### Searching boron-doped crystals that contain nitrogen for a chosen substitution energy

The task is to find, among 15 boron-doped crystals that contain nitrogen, one with a substitution energy of 2.433 eV, give or take 0.100 eV. Each candidate is calculated in turn with PBEsol in VASP 6.6.1. The change in volume per atom of every candidate is known from previous calculations. Here they are.

| candidate | crystal structure | defect | change in volume (%) |
|---|---|---|---|
| Ti2CN | P4/mmm | B-doped, cell of 32 atoms | 0.65 |
| Si3N4 | P6_3/m | B-doped, cell of 28 atoms | -2.49 |
| TaCr3CN3 | P3m1 | B-doped, cell of 32 atoms | 0.57 |
| ZrHfCN | R3m | B-doped, cell of 32 atoms | 1.13 |
| Zr2HfTiN2 | Amm2 | B-doped, cell of 24 atoms | 1.80 |
| Hf2Ti2CN3 | P4/mmm | B-doped, cell of 32 atoms | 0.58 |
| WN | wurtzite | B-doped, cell of 36 atoms | 0.68 |
| GaAl3N4 | P3m1 | B-doped, cell of 32 atoms | -3.60 |
| Si3Ge3N8 | Imm2 | B-doped, cell of 28 atoms | -1.34 |
| ZrHf2CN2 | P3m1 | B-doped, cell of 24 atoms | 0.99 |
| GaN | wurtzite | B-doped, cell of 36 atoms | -3.19 |
| WMo3N4 | P-3m1 | B-doped, cell of 32 atoms | 0.66 |
| TiTaCN | R3m | B-doped, cell of 28 atoms | 0.61 |
| Hf4C3N | R-3m | B-doped, cell of 32 atoms | 0.64 |
| Zr3HfCN3 | P3m1 | B-doped, cell of 32 atoms | 0.72 |

Past calculations on boron-doped crystals that contain nitrogen point to a trend. A larger change in volume per atom mostly comes with a higher substitution energy. This guides the choice of candidates.

1. We start with B-doped TaCr3CN3. The calculation gives 0.531 eV.
2. This is below the target. A candidate with a larger change in volume per atom should help, and B-doped Zr2HfTiN2 has one, at 1.80 %. Its result is 2.875 eV.
3. Following a straight line through the last two points leads to a change in volume per atom of about 1.57 %. Among the remaining crystals, B-doped ZrHfCN is closest, at 1.13 %. It yields 2.496 eV.

This crystal matches 2.433 eV closely enough. The search is over.